We want to find the pressure at which the lattice parameter b of Sn3Pb5Se8 (P2/m) reaches 6.09 Å, within 0.01 Å. To answer this, we run r2SCAN calculations in VASP 6.6.1. Keep in mind that runs are possible at 0, 1.5, 3 and 6 GPa and at no other settings.

At 6 GPa, the first calculation yields 5.94 Å.

We know that pressure usually shortens the lattice parameters. With the current value too low, this points to 1.5 GPa as the next setting, and the run there gives 6.08 Å.

Since this falls within the tolerance, the search ends after two runs.